### Finding the share of Mo replaced by Cr that gives TiMoN2 (P-6) a target formation energy

At which share of Mo replaced by Cr does the formation energy of TiMoN2 (P-6) reach -1.14 eV/atom, within 0.01 eV/atom? I answer this with PBEsol calculations in Quantum ESPRESSO. My calculations cover 0, 33.3, 66.7 and 100 % and nothing else.

The first run, at 100 %, gives -1.02 eV/atom. At the extreme setting used first, the computed value is too high. The remaining settings lie on a single side, and 66.7 % is taken next. It gives -1.05 eV/atom.

Still short of the target, though on the right track, I continue to 33.3 % and obtain -1.09 eV/atom. The direction was right, the step too small. At 0 %, further on, I get -1.14 eV/atom. It meets the target of -1.14 eV/atom within the tolerance, so I made no further runs.